The task is to identify, among 14 crystals that contain titanium, one with a formation energy of -1.602 eV/atom within 0.100 eV/atom. Calculations with PBEsol in Quantum ESPRESSO are carried out for one candidate at a time. The table below gives the known mean atomic mass for every candidate.

| candidate | structure | mean atomic mass (u) |
|---|---|---|
| ZrTiN2 | P-3m1 | 41.8 |
| Zr2Ti2MoC5 | R3m | 43.4 |
| TiAl | WC type | 37.4 |
| Ti3Nb3Al2C4 | P3m1 | 43.7 |
| ZrTiO4 | Pmc2_1 | 33.8 |
| Ti4AlSiC2 | P-6m2 | 33.8 |
| HfTi3Si2Ge2 | Pm | 65.4 |
| Ti4Al2CN | P-3m1 | 33.9 |
| Ti2RuOs | Heusler | 96.8 |
| TiTaNb2 | Pmmm | 103.7 |
| ZrTiS4 | P2_1/m | 44.6 |
| TiMoPb2O6 | I4/m | 65.4 |
| TiNbO4 | Cmmm | 34.1 |
| TiTaMo | I4mm | 108.3 |

Within crystals that contain titanium, earlier results suggest that the formation energy is mostly higher where the mean atomic mass is higher. The candidates are chosen with this in mind.

1. The search started from TiTaNb2, for which the calculated formation energy is 0.032 eV/atom.
2. Since the value exceeds the target, the next candidate was chosen with a lower mean atomic mass. This is HfTi3Si2Ge2, at 65.4 u, and the result was -0.774 eV/atom.
3. The result lies above the target. Accordingly, ZrTiN2 was selected, whose mean atomic mass of 41.8 u is lower. Its calculation yielded -1.621 eV/atom.

This identifies the crystal sought, and no further candidates need to be examined.